Task: find, among 9 crystals that contain tin, a crystal whose longitudinal speed of sound is 3.58 km/s (tolerance 0.10 km/s). Method: PBEsol, program: VASP, one candidate per run.

The table below gives the known mean atomic mass of each candidate.

```
candidate              mean atomic mass (u)
GeSn3O8 (C2/m)                         46.4
SrSn2As2 (R-3m)                        95.0
SrHf2SnO6 (P4/mmm)                     65.9
Sn3TeSeS (Cm)                          99.1
Si3Sn (R3m)                            50.7
LuAuSn (half-Heusler)                 163.5
Hf3Sn3N8 (R3)                          71.7
CuAuSn (I4/mmm)                       126.4
Ge2SnN4 (P2_1/m)                       45.7
```

In earlier results for crystals that contain tin, the mean atomic mass and the longitudinal speed of sound mostly move in opposite directions: a higher mean atomic mass, a lower longitudinal speed of sound. This trend guides the search among the candidates.

1. The search begins with SrHf2SnO6, which gives 6.18 km/s.
2. Too high, so a higher mean atomic mass is chosen: CuAuSn, at 126.4 u. Result: 3.62 km/s.

This crystal meets the target 3.58 km/s within the tolerance, so it is the one sought. The search ends after two runs.